Basal-plane product of resistivity and mean free path of Al (fcc) as a function of strain along [001] under uniaxial stress: locating a target value

The question addressed here is which strain along [001] under uniaxial stress gives Al (fcc) a basal-plane product of resistivity and mean free path of 5.122 ×10⁻¹⁶ Ω m², to within 0.006 ×10⁻¹⁶ Ω m². Runs are carried out with PBEsol in Elk. Runs may be carried out at -2, -1, +1 and +2 %, and at no other settings.

Starting at +2 % yields 5.133 ×10⁻¹⁶ Ω m². The first run was made at one end of the range of settings, and its value came out too high. Only settings on one side of it therefore remain, so +1 % was run next, giving 5.119 ×10⁻¹⁶ Ω m². That lies within tolerance of the target of 5.122 ×10⁻¹⁶ Ω m², and the search stops after two runs. If the runs are interpolated, 5.122 ×10⁻¹⁶ Ω m² itself would be reached at about +1.21 %.